This search looks among 10 crystals that contain iridium for one whose density equals 15.7 g/cm³, within 0.4 g/cm³. Candidates are calculated one after the other with r2SCAN in GPAW. The following table gives the mean atomic mass of every candidate, which is known in advance.

```
candidate	structure	mean atomic mass (u)
IrWO6	P4/mmm	59.0
AuIr	CsCl type	194.6
AgPt2IrMo4	Pmm2	134.3
AlCu6Ir	R-3m	75.1
NbIr3	Cu3Au type	167.4
CeIr3B	Pm-3m	145.5
TaCoIrRu	Pmmm	133.3
Ga4CoIr3	Im-3m	114.3
PtIrSi2	Pmm2	110.9
Al7Pt4Ir	P2/m	96.8
```

Among crystals that contain iridium, a higher mean atomic mass has mostly gone with a higher density in earlier results. This trend guides the choice of candidates. The first calculation is for AuIr. Its density comes out as 20.1 g/cm³. The result is above the target. The search therefore moves to a crystal with a lower mean atomic mass, CeIr3B (145.5 u), which gives 15.8 g/cm³. That meets the target of 15.7 g/cm³ within the tolerance, and the search stops after two runs.